Setting the mean nearest-neighbour distance of Pt2SiGe (Pmn2_1) by varying the biaxial strain in the (001) plane

For Pt2SiGe (Pmn2_1), the biaxial strain in the (001) plane giving a mean nearest-neighbour distance of 2.463 Å (within 0.001 Å) is determined by a series of PBE runs in VASP 6.6.1. Calculations are available for -3, -1.5, 0, +1.5 and +3 % only.

The search is started at 0 %, which gives 2.479 Å.

So far the value is too high. -1.5 % is tried next, since stretching a crystal usually moves its atoms apart. It gives 2.472 Å.

A linear estimate from the last two runs places the target at about -3.4 %, so the nearest available setting, -3 %, is used. It gives 2.463 Å.

The target of 2.463 Å is met within the tolerance, and the search is stopped.